For 12 crystals of space group C2/c, the band gap is computed candidate by candidate with r2SCAN in the unnamed plane-wave code until one reaches 3.8 eV within 0.2 eV.

For each candidate, the mean nearest-neighbour distance is available from earlier calculations and is given in the table below.

| candidate | mean nearest-neighbour distance (Å) |
|---|---|
| ScPS2 | 2.272 |
| Ag2Au | 2.901 |
| ScTaO4 | 1.938 |
| ScAlO3 | 1.908 |
| AuSbS3 | 2.431 |
| ScSbS2 | 2.577 |
| Ga2Co3GeSn | 2.425 |
| SbO2 | 1.996 |
| ScNbO4 | 1.928 |
| BiO2 | 2.109 |
| Ta2S5 | 2.300 |
| MgH2SO5 | 1.373 |

Among crystals of space group C2/c, previous calculations indicate that those with a larger mean nearest-neighbour distance mostly have a smaller band gap, which is used to select the next candidate. The search starts with ScAlO3: 4.5 eV. This is above the target, so the next candidate has a larger mean nearest-neighbour distance: SbO2, with a mean nearest-neighbour distance of 1.996 Å. It gives 2.8 eV. The last value lies below the target. Moving to a smaller mean nearest-neighbour distance, ScNbO4 (1.928 Å) is calculated, and 3.8 eV is obtained. This crystal meets the criterion. The search ends after three runs.